Finding the biaxial strain in the (0001) plane that gives CaZn2P2 (P-3m1) a chosen isotopically pure lattice thermal conductivity at 300 K

Calculations with PBEsol in VASP locate the biaxial strain in the (0001) plane at which the isotopically pure lattice thermal conductivity at 300 K of CaZn2P2 (P-3m1) comes to 6.2 W/(m K), accepting a deviation of 0.1 W/(m K). We compute this quantity only at -3, -1.5, 0, +1.5 and +3 %.

We start at 0 % and obtain 7.1 W/(m K). The value exceeds the target. Since one run does not reveal the direction, we calculate a second point at +3 % and obtain 5.2 W/(m K). The straight line through the two most recent points crosses the target at roughly +1.4 %. Running at +1.5 %, as close as the settings allow, gives 6.2 W/(m K). This run satisfies the tolerance and completes the search.